The aim is to identify, among 9 crystals that contain molybdenum, a crystal whose volume per atom is 12.8 Å³ within 0.3 Å³. Candidates are calculated sequentially with rev-vdW-DF2, using VASP. Known values of the mean atomic mass are available for all candidates and are given in the following table.

| candidate | structure | mean atomic mass (u) |
|---|---|---|
| WMo2S6 | P3m1 | 63.12 |
| ReMoSn2S8 | Pmm2 | 64.67 |
| MoO2 | I4_1/amd | 42.65 |
| ReWMo2S8 | Cm | 68.20 |
| Nb3MoTe2Se6 | Pm | 91.97 |
| WMo3Te6Se2 | P3m1 | 116.27 |
| Mo2Te3Se | P-3m1 | 108.95 |
| WMo2Se6 | P3m1 | 94.40 |
| TiWMo2Se8 | Pmm2 | 87.95 |

The selection relies on a trend seen in earlier results for crystals that contain molybdenum: a higher mean atomic mass mostly accompanies a larger volume per atom. ReMoSn2S8 is calculated first. Its volume per atom is 20.7 Å³. The result is too high. The next candidate therefore has a lower mean atomic mass: MoO2, at 42.65 u, which gives 12.9 Å³. The result agrees with the target of 12.8 Å³ within the tolerance, and this crystal is therefore the one that was sought.